Finding the pressure at which Si7Ge8Sn (P-4m2) reaches a set lattice parameter a

This search concerns Si7Ge8Sn (P-4m2): which pressure gives a lattice parameter a of 3.92 Å, within 0.01 Å? Each run is a PBEsol calculation in GPAW. We can only run the calculations at 0, 2, 4 and 6 GPa.

At 0 GPa, the first result is 3.98 Å. The current value is too high. From physics, pressure usually shortens the lattice parameters. That points us to 4 GPa, and the run gives 3.92 Å. The result matches the target within the tolerance, so we stop here.